For Y2Sc3In2N7 (R3m), the biaxial strain in the (0001) plane yielding a volume per atom of 12.45 Å³ to within 0.02 Å³ is sought. PET-OMat-S+D3(BJ) calculations with UPET 0.3.1 are used for this purpose. The accessible settings were limited to -1, -0.5, 0, +0.5 and +1 %, and no intermediate values were considered.

At 0 %, a value of 12.53 Å³ is obtained. Because stretching a crystal usually gives it more volume and the current value was too high, -0.5 % was chosen for the next run, giving 12.44 Å³. With this value, the target of 12.45 Å³ is reached within the tolerance after two runs, and the search was stopped. An interpolated setting of about -0.444 % is obtained for a value of exactly 12.45 Å³.